This page follows a search among 11 crystals of space group P4/mmm that contain sulfur for a volume per atom of 19.460 Å³, within 0.200 Å³. Each candidate gets its own PBEsol calculation in GPAW. Below, each candidate comes with its known mean atomic mass.

| candidate | mean atomic mass (u) |
|---|---|
| CaYPS | 48.00 |
| RbLaHf2S6 | 77.37 |
| Ca2SeS | 47.80 |
| GeSnS2 | 63.86 |
| In2TeS | 97.32 |
| Mg3Ag2P2S | 47.83 |
| Ca2SO | 32.05 |
| Ge4Se3S | 69.94 |
| MgZnSeS | 50.18 |
| LaLuS2 | 94.50 |
| InPbS2 | 96.53 |

For crystals of space group P4/mmm that contain sulfur, earlier results link a higher mean atomic mass to a larger volume per atom in most cases, and we pick candidates accordingly. We begin with In2TeS and obtain a volume per atom of 25.566 Å³. This is too high, so we move to a crystal with a lower mean atomic mass: Ca2SeS, with 47.80 u. It gives 23.940 Å³. Since the value is too high, we try Ca2SO, which has a lower mean atomic mass (32.05 u). It gives 18.546 Å³. The search ends here without a match. The results so far and the search rule place the wanted crystal at a mean atomic mass between 32.05 u and 47.80 u, but none of the untried candidates falls in that range. The closest result is that of Ca2SO, at 18.546 Å³.